Selection from elemental crystals by maximum zone-centre phonon frequency without LO shift

The search covers 8 elemental crystals, with the aim of finding a maximum zone-centre phonon frequency without LO shift of 186.99 cm⁻¹ (tolerance 10.00 cm⁻¹). Candidates were calculated one after another with PBEsol in ABINIT.

The mean nearest-neighbour distance of each candidate, taken from earlier calculations, is listed below.

| candidate | mean nearest-neighbour distance (Å) |
|---|---|
| Se (P3_221) | 2.4427 |
| Te (P3_121) | 2.9264 |
| Se (P3_121) | 2.4421 |
| Ir (hcp) | 2.7070 |
| S (P3_221) | 2.0726 |
| Si (diamond) | 2.3518 |
| Sn (diamond) | 2.8331 |
| Ge (diamond) | 2.4592 |

Earlier results for elemental crystals show that those with a larger mean nearest-neighbour distance mostly have a lower maximum zone-centre phonon frequency without LO shift. This trend guided the choice of candidates.

1. The search starts with Se (P3_221), which gives 200.47 cm⁻¹.
2. The value lies above the target. Ge, whose mean nearest-neighbour distance is larger at 2.4592 Å, was calculated next and gives 286.33 cm⁻¹.
3. The result for Ge moved away from the target, contrary to the rule of thumb, so the mean nearest-neighbour distance alone does not determine the outcome. The search was continued. Since the value exceeds the target, Ir was taken next because of its larger mean nearest-neighbour distance of 2.7070 Å. The result is 214.97 cm⁻¹.
4. Connecting the last two results by a straight line gives a mean nearest-neighbour distance of about 2.8042 Å for the target. The next candidate, Sn (2.8331 Å), gives 181.35 cm⁻¹.

With this result within the tolerance, the search is complete. It required four runs.